Which of 8 crystals of space group Fm-3m that contain fluorine has a lattice parameter a of 9.4700 Å, within 0.0400 Å? To answer this, we run PBEsol calculations in ABINIT, one candidate at a time. The following table gives the mean atomic mass for each candidate, which is known before the search.

```
candidate  mean atomic mass (u)
K2CrF6                     27.1
KNa2ScF6                   24.4
K2PbClF6                   43.5
K2TeBrF6                   40.0
Rb2TeBrF6                  49.2
Na2PbClF6                  40.3
Cs2TeBrF6                  58.7
Cs2InAgF6                  60.2
```

The choice follows a trend from earlier results. In crystals of space group Fm-3m that contain fluorine, the lattice parameter a is mostly larger when the mean atomic mass is higher. Our first calculation treats Cs2TeBrF6 and gives a lattice parameter a of 9.9518 Å. This is above the target, so we pick a crystal with a lower mean atomic mass next: Rb2TeBrF6, with a mean atomic mass of 49.2 u. It gives 9.8461 Å. Because the result is too high, we move to a lower mean atomic mass and choose Na2PbClF6 (40.3 u). Its result is 9.3676 Å. A straight line through the last two results places the target at a mean atomic mass of about 42.2 u. Of the remaining candidates, K2PbClF6 comes closest (43.5 u), and it gives 9.4597 Å. That is close enough to 9.4700 Å, and the search ends with this crystal.